To find a crystal among 11 crystals that contain sulfur whose minimum direct gap is 0.626 eV, within 0.060 eV, we run PW91 calculations in FLEUR MaX-R8.1 for one candidate at a time. All structures were first relaxed with PBE and then used as they were. The candidates and their known mean atomic mass are these:

| candidate | structure | mean atomic mass (u) |
|---|---|---|
| SnS2 | Fd-3m | 60.9 |
| La4TeS3O4 | Cm | 70.3 |
| Pb5TeS4 | C2/m | 129.2 |
| PbS | rock salt | 119.6 |
| KBiS2 | R-3m | 78.0 |
| Zn3HgS4 | P3m1 | 65.6 |
| BeCd2SeS2 | P3m1 | 62.8 |
| SrLi4S2Br2 | P4/mmm | 37.7 |
| ZnS | zinc blende | 48.7 |
| Zn2SeS | P6_3mc | 60.4 |
| ZnS | wurtzite | 48.7 |

Earlier results for crystals that contain sulfur show that those with a higher mean atomic mass mostly have a smaller minimum direct gap. This guides the choice of the next candidate.

Starting with Zn3HgS4, we obtain 0.769 eV. Since the result is too high, we move to KBiS2, whose mean atomic mass of 78.0 u is higher. Its result is 1.759 eV. With KBiS2 the result moved away from the target, so the mean atomic mass does not account for everything. Being above the target, this points to a higher mean atomic mass, so we try Pb5TeS4 at 129.2 u. It yields 0.591 eV. This crystal is the one we were looking for, found after three runs.